# Finding the biaxial strain in the (0001) plane that gives CrSe2 (P6_3/mmc) a set volume per atom

For CrSe2 (P6_3/mmc), the biaxial strain in the (0001) plane that gives a volume per atom of 18.67 Å³, within 0.06 Å³, is sought with r2SCAN+rVV10 calculations in VASP 6.6.1. Only the settings -2, -1, 0, +1 and +2 % are available for runs.

At +2 %, the result is 19.54 Å³. The value so far is too high. Since stretching a crystal usually gives it more volume, the next run uses +1 %, which gives 19.26 Å³. A straight line through the last two runs reaches the target at about −1.1 %. The nearest available setting, −1 %, gives 18.70 Å³. The result lies within tolerance, and the search is complete after three runs.